Aim of this series: the pressure giving Rh (fcc) a mean nearest-neighbour distance of 2.630 Å within 0.002 Å, found from runs with LDA in VASP. The runs were limited to 0, 5, 10 and 15 GPa. No other settings were possible.

The series began at 0 GPa, with a result of 2.655 Å.
So far the result was too high. It is known that pressure usually brings the atoms closer together. On that basis 10 GPa was chosen next. It gave 2.629 Å.
The result lay within the tolerance, so the search stopped there.
Interpolated between runs: exactly 2.630 Å at about 9.62 GPa.